The question is which of 13 bismuth-doped crystals reaches a change in volume per atom of 4.9 %, with a tolerance of 0.2 %. PET-MAD-S 1.6 calculations in UPET test one candidate at a time. Earlier calculations supply the distance to the site's neighbours for all candidates, which are listed here.

| candidate | crystal structure | defect | mean distance to neighbours (Å) |
|---|---|---|---|
| In2TeC | R3m | Bi-doped, cell of 28 atoms | 2.887 |
| Mg3Cu2As2Te | P4/mmm | Bi-doped, cell of 32 atoms | 2.812 |
| Co2CuS4 | spinel | Bi-doped, cell of 28 atoms | 2.553 |
| Cu2SiS3 | Cc | Bi-doped, cell of 36 atoms | 2.646 |
| TaNb2N3 | P-6m2 | Bi-doped, +1.5% biaxial strain in the (0001) plane, cell of 24 atoms | 2.431 |
| NbSiC2 | R3m | Bi-doped, cell of 28 atoms | 2.311 |
| Si5Ge3 | R3m | Bi-doped, cell of 32 atoms | 2.633 |
| PbSnS2 | P4/mmm | Bi-doped, cell of 32 atoms | 2.880 |
| GePbO4 | Cmmm | Bi-doped, cell of 24 atoms | 2.135 |
| SnPbSeS | R3m | Bi-doped, cell of 28 atoms | 2.918 |
| Si4GeC5 | P3m1 | Bi-doped, cell of 40 atoms | 2.145 |
| NbTe2 | C2/m | Bi-doped, cell of 27 atoms | 2.920 |
| TaCu3Te4 | P-43m | Bi-doped, cell of 32 atoms | 2.700 |

The choice rests on earlier results for bismuth-doped crystals, in which a larger distance to the site's neighbours mostly comes with a smaller change in volume per atom. First up is Bi-doped In2TeC, with a result of 0.1 %. The value falls short, so the next candidate has a smaller distance to the site's neighbours: Bi-doped NbSiC2 (2.311 Å), giving 4.8 %. Its result matches the target of 4.9 % within the tolerance, and the search stops after two runs.